We look for the pressure that gives MgO (rock salt) a lattice thermal conductivity at 300 K of 66 W/(m K), within 2 W/(m K), using PBEsol calculations in Quantum ESPRESSO 7.5. The settings that can be run are 0, 3, 6 and 12 GPa, and nothing in between.

The first run, at 0 GPa, gives 56 W/(m K).

Since the starting setting was an extreme one and its result came out too low, the search can only move in one direction. Trying 6 GPa gives 75 W/(m K).

Taking a straight line through the last two points, the target falls at about 3.2 GPa. Running at the nearest setting, 3 GPa, gives 65 W/(m K).

This result lies within the tolerance, and the search ends here.